### Worked example: choosing from crystals that contain bromine by effective hole mass

Here we search 11 crystals that contain bromine for an effective hole mass of 1.14 mₑ, allowing 0.05 mₑ either way. Every calculation is an r2SCAN run in GPAW, made for one candidate before moving on. For each candidate the minimum direct gap has been calculated before, and the values are listed in the table.

| candidate | structure | minimum direct gap (eV) |
|---|---|---|
| RbPbBr3 | cubic perovskite | 1.977 |
| TlBr | Cmcm | 2.493 |
| Cs3IBr2 | P-6m2 | 4.271 |
| K2SnI4BrCl | I4mm | 0.795 |
| CsPbBr3 | cubic perovskite | 1.993 |
| NaBr | rock salt | 4.983 |
| KBr | rock salt | 5.080 |
| CsTlBr3 | Fm-3m | 1.211 |
| TlCu2Br3 | Cmcm | 2.192 |
| Cs2Sn2BrCl5 | I4/mmm | 0.808 |
| Ag3SBr | R32 | 1.397 |

Among crystals that contain bromine, a larger minimum direct gap has mostly gone with a larger effective hole mass in earlier results, and this guides which candidate to try.

We begin with TlCu2Br3, and its effective hole mass is found to be 1.34 mₑ.

The result is above the target. The next candidate should have a smaller minimum direct gap, and RbPbBr3, at 1.977 eV, gives 0.17 mₑ.

The target has not been reached, and so the next choice is CsPbBr3, with a larger minimum direct gap (1.993 eV). This gives 0.17 mₑ.

The search closes without a result. Both the rule used to choose candidates and the values computed so far point to a minimum direct gap in the interval from 1.993 eV to 2.192 eV, and no candidate left untested lies in it. Of the crystals examined, TlCu2Br3 came closest, at 1.34 mₑ.